### Searching crystals with the cubic perovskite structure that contain oxygen for a chosen elastic constant C12

Among 12 crystals with the cubic perovskite structure that contain oxygen, find one with an elastic constant C12 of 86.9 GPa to within 2.0 GPa. Each candidate needs its own SevenNet-0 calculation in SevenNet. From earlier calculations we have the mean nearest-neighbour distance of all candidates. The table lists them.

```
candidate  mean nearest-neighbour distance (Å)
LaScO3                                   2.207
InFeO3                                   2.083
BaRuO3                                   2.202
ScGaO3                                   2.211
SrHfO3                                   2.242
NdRuO3                                   2.147
BaTiO3                                   2.185
BaGeO3                                   2.157
SrZrO3                                   2.273
SrTiO3                                   2.135
CaTiO3                                   2.106
ScInO3                                   2.209
```

Earlier results for crystals with the cubic perovskite structure that contain oxygen show a pattern. Those with a larger mean nearest-neighbour distance mostly have a lower elastic constant C12. This guides our choice.

Start with NdRuO3. The calculated elastic constant C12 is 131.7 GPa.

A larger mean nearest-neighbour distance should bring the value down. So we try SrZrO3, at 2.273 Å. The result is 80.3 GPa.

The last two results, joined by a straight line, point to a mean nearest-neighbour distance of roughly 2.257 Å. Next: SrHfO3 (2.242 Å), result 83.2 GPa.

A straight line through the last two results puts the target at a mean nearest-neighbour distance of about 2.202 Å. Of the candidates left, BaRuO3 comes nearest, at 2.202 Å, and it gave 115.2 GPa.

This is above the target. Next comes ScGaO3, whose mean nearest-neighbour distance is larger: 2.211 Å. It gives 63.4 GPa.

Too low. The next candidate should have a smaller mean nearest-neighbour distance. We take LaScO3 (2.207 Å), which gives 85.6 GPa.

That matches 86.9 GPa. The search ends after six runs.